At what biaxial strain in the (001) plane does ZrTiO4 (Cm) reach a minimum direct gap of 2.65 eV, to within 0.01 eV? Calculations with PBEsol in VASP can settle this. For this one, runs can be done at 0, +1, +2 and +3 % and nowhere in between.

The run at +2 % is the starting point, and it yields 2.79 eV.

Too high, but a single run doesn't show the trend. A second run at 0 % gives 2.94 eV.

The linear estimate through the last two runs is about +3.9 %. Running the nearest setting, +3 %, gives 2.65 eV.

So +3 % does it, with 2.65 eV. That took three runs in total.